## H4CSN2 (Pnma): choosing the strain along [001] under uniaxial stress to reach a target volume per atom

The question here is at which strain along [001] under uniaxial stress the volume per atom of H4CSN2 (Pnma) reaches 10.604 Å³, within 0.009 Å³. We answer it with PET-MAD-S 1.6+D3(BJ) calculations in UPET. Only the settings -1.2, 0, +1.2 and +2.4 % can be computed, and the search is restricted to these values.

Our starting point is 0 %, which gives 10.461 Å³.

The result so far is too low, and stretching a crystal usually gives it more volume. On that basis the search continues with +2.4 %, which returns 10.602 Å³. The result lies within the tolerance, which completes the search after two runs.